Searching crystals that contain gallium for a set c-axis Drude plasma energy

Among 10 crystals that contain gallium, the aim was a c-axis Drude plasma energy of 6.534 eV to within 0.200 eV. Each candidate was calculated in turn with PBEsol in the unnamed plane-wave code.

Values of Fermi velocity for all candidates were already available from earlier calculations:

\begin{tabular}{lrr}
\hline
candidate & structure & mean Fermi velocity (×10⁵ m/s) \\
\hline
V2GaC & R3m & 3.263 \\
TaGa3 & I4/mmm & 3.749 \\
TiGaAgRu & I-4m2 & 3.733 \\
GaNiCu & P3m1 & 4.776 \\
TiGaRu2 & P4/mmm & 3.953 \\
V2GaC & R-3m & 3.235 \\
GaAg3 & P-3m1 & 10.460 \\
GaAuPdSb & P3m1 & 8.461 \\
Ti2GaN & R3m & 3.396 \\
Ti2GaCu & I4/mmm & 3.187 \\
\hline
\end{tabular}

For crystals that contain gallium, a higher Fermi velocity had mostly come with a higher c-axis Drude plasma energy in earlier results, so the search followed that trend.

The c-axis Drude plasma energy of V2GaC (R-3m), the first candidate, was 4.135 eV. The result was below the target, so GaNiCu came next, at a higher Fermi velocity of 4.776 ×10⁵ m/s. It gave 6.541 eV. It met the target of 6.534 eV, so no further crystals were examined.